At which share of Ga replaced by In does AlGa2P3 (Imm2) have a lattice parameter a of 3.909 Å, to within 0.010 Å? We address this with PET-OMAD-S calculations in UPET. Runs were possible only at the settings 0, 25, 50, 75 and 100 %.

The starting point is 75 %. It gives 4.006 Å. The value is too high. A single run cannot show the trend, so we also run at 100 %. That gives 4.052 Å. By a linear estimate, the target lies at roughly 22 %. The run is made at 25 %, the nearest available setting. It returns 3.907 Å. The tolerance is met, and the search stops after three runs.